**A numerical search through crystals that contain chromium for a wanted formation energy**

The question is which of 15 crystals that contain chromium has a formation energy of −0.86 eV/atom, within 0.08 eV/atom. I calculate the formation energy for one candidate at a time with PBE in GPAW 26.7.0.

Known beforehand is the mean atomic mass of each candidate, as listed here:

```json
[
  {"candidate": "ZrCrAgSe4", "structure": "P2/m", "mean atomic mass (u)": 81},
  {"candidate": "Mn3CrO6", "structure": "R3", "mean atomic mass (u)": 31},
  {"candidate": "ZnCr2S4", "structure": "spinel", "mean atomic mass (u)": 43},
  {"candidate": "CrMoB4", "structure": "P-6m2", "mean atomic mass (u)": 32},
  {"candidate": "Sr3CrN3", "structure": "P6_3/m", "mean atomic mass (u)": 51},
  {"candidate": "CrWSb2", "structure": "P-6m2", "mean atomic mass (u)": 120},
  {"candidate": "NbCrW2AsP", "structure": "Pm", "mean atomic mass (u)": 103},
  {"candidate": "Mn3Zn2Cr3C2", "structure": "P4mm", "mean atomic mass (u)": 48},
  {"candidate": "HfCrGa4", "structure": "Pmmm", "mean atomic mass (u)": 85},
  {"candidate": "Ba2CrNiO6", "structure": "P4/mmm", "mean atomic mass (u)": 48},
  {"candidate": "MgCr4Se8", "structure": "R3m", "mean atomic mass (u)": 66},
  {"candidate": "Ba3Cr2O8", "structure": "R-3m", "mean atomic mass (u)": 50},
  {"candidate": "HfCrAlC", "structure": "P6_3mc", "mean atomic mass (u)": 67},
  {"candidate": "Ta3Cr3C4", "structure": "P3m1", "mean atomic mass (u)": 75},
  {"candidate": "CrGeTe2", "structure": "Pnnm", "mean atomic mass (u)": 95}
]
```

For crystals that contain chromium, earlier results show the mean atomic mass and the formation energy mostly rising together: a higher mean atomic mass, a higher formation energy. I choose the candidates with this in mind.

The first candidate is HfCrAlC, which gives −0.37 eV/atom. Too high. The next candidate has a lower mean atomic mass: Sr3CrN3 (51 u). The result is −0.81 eV/atom. This is the crystal sought. The search is complete.